You want to know what thickness of a film with (110) faces brings the band gap of LiF (rock salt) to 6.331 eV, give or take 0.007 eV. I find out with PBE in CP2K 2026.2. I relaxed the crystal structures beforehand with PBEsol, a different method from the one behind these values. I can run the calculations at 4.3, 9.9, 15.6 and 21.3 Å and at no other settings.

The first run, at 4.3 Å, gives 5.849 eV. A value below the target came from the very first run, which used an extreme setting. Only the settings on the opposite side are left, and 15.6 Å is tried next, giving 6.347 eV. The target sits between what 4.3 Å and 15.6 Å give. I run 9.9 Å, between them, which gives 6.330 eV. That is within the tolerance, and the search stops here.